At which strain along a shortest lattice vector under uniaxial stress does the minimum direct gap of ZrHfSe4 (single layer) come to 0.347 eV? We accept results within 0.010 eV. The calculations use PBEsol in GPAW. Only the following settings are possible for the runs: -1.5, 0, +1.5 and +3 %.

At +3 %, the first run gives 0.425 eV.

The search started at one end of the range, and the result was too high. That leaves only the settings on one side. I chose +1.5 % for the next run. The result was 0.389 eV.

From the last two runs, a straight line puts the target near -0.3 %. We use 0 %, which is nearest. This gives 0.348 eV.

So the target of 0.347 eV is met within the tolerance. It took three runs.